## Tuning ZrHf5N6 (P-6m2) to a target density by way of the biaxial strain in the (0001) plane

Target: a density of 13.23 g/cm³ for ZrHf5N6 (P-6m2), within 0.03 g/cm³, to be reached by adjusting the biaxial strain in the (0001) plane. Runs use PBEsol in GPAW. Runs are possible only at -3, -2, -1 and 0 %.

The first run, at −3 %, gives 13.43 g/cm³. Stretching a crystal usually lowers its density. With the current value too high, that points to −1 %, which gives 13.04 g/cm³. A straight line through the last two runs reaches the target at about −2.0 %. The nearest available setting is −2 %, which gives 13.24 g/cm³. Close enough to 13.23 g/cm³, and the search stops here.

The runs, in the sequence they were carried out:

| strain (%) | density (g/cm³) |
|---|---|
| −3 | 13.43 |
| −1 | 13.04 |
| −2 | 13.24 |